A target maximum zone-centre phonon frequency without LO shift among crystals that contain iodine

We're looking through 12 crystals that contain iodine for a maximum zone-centre phonon frequency without LO shift of 445 cm⁻¹, with a tolerance of 10 cm⁻¹. The maximum zone-centre phonon frequency without LO shift of each candidate is calculated with PBE+D3 in SIESTA 5.4.2 as we go. The table below lists the volume per atom of each candidate, known from earlier calculations.

| candidate | structure | volume per atom (Å³) |
|---|---|---|
| Ag2IBr | P4/nmm | 26.3 |
| Sb2IBrO2 | P4mm | 22.1 |
| Cs2InCuI6 | Fm-3m | 40.4 |
| MgHgI4 | P-4m2 | 41.5 |
| NaI | rock salt | 32.9 |
| InAgI4 | P2/m | 36.2 |
| Cs2AgSbI6 | P4/mmm | 44.7 |
| Mg2PI | R3m | 30.1 |
| Na6CdI8 | Fm-3m | 34.2 |
| Bi2IBrO2 | P4mm | 23.3 |
| In2IBrO2 | P4mm | 21.5 |
| As2IBrO2 | P4mm | 19.6 |

Going by earlier results for crystals that contain iodine, those whose volume per atom is larger mostly have a maximum zone-centre phonon frequency without LO shift that is lower. That steers the next pick.

First up is Cs2InCuI6, at 120 cm⁻¹. This undershoots. The search turns to Bi2IBrO2, whose volume per atom is smaller at 23.3 Å³. The result is 438 cm⁻¹. This is the crystal that meets 445 cm⁻¹, and we stop.